Task: find the pressure at which Ti2CN (R-3m) has a volume per atom of 9.17 Å³, within 0.02 Å³. The runs use GFN1-xTB in tblite 0.8.0. Runs are possible only at 0, 2.5, 5, 7.5 and 10 GPa.

First run: 0 GPa. Result: 9.51 Å³. The value so far is too high. We know that pressure lowers the volume per atom. So the next setting is 5 GPa. It gives 9.33 Å³.

A linear estimate from the last two runs gives about 9.4 GPa. The closest setting we can use is 10 GPa. The result is 9.17 Å³. The value lies within the tolerance, so we stop.